At which pressure does the density of TiMoTe2Se2 (Pm) come to 7.03 g/cm³, within 0.01 g/cm³? The search answers this with LDA calculations in CP2K. Calculations are available only at 0, 0.5, 1 and 1.5 GPa.

Run 1 is at 0 GPa and gives 6.79 g/cm³. A result that is too low calls for a change of setting. The change is chosen because pressure raises the density. 1 GPa is taken next. It yields 6.96 g/cm³. The last two runs define a straight line. It meets the target at about 1.41 GPa. The next run is at 1.5 GPa, the nearest available setting, and gives 7.03 g/cm³. The result matches the target of 7.03 g/cm³ within the tolerance. No further run is needed.